### In4SbAs2P (Pmm2): share of In replaced by Ga needed for a given mean nearest-neighbour distance

Goal: find the share of In replaced by Ga at which the mean nearest-neighbour distance of In4SbAs2P (Pmm2) reaches 2.456 Å, within 0.009 Å. Calculated with MACE-MPA-0 in MACE. Settings are limited to 0, 25, 50, 75 and 100 %. Other values cannot be run.

At 75 % the value is 2.479 Å. Too high. One run does not show which way to go. Second run at 25 %: 2.572 Å. Wrong way. Tried the other side, at 100 %: 2.456 Å. Close enough to 2.456 Å. Search done after three runs.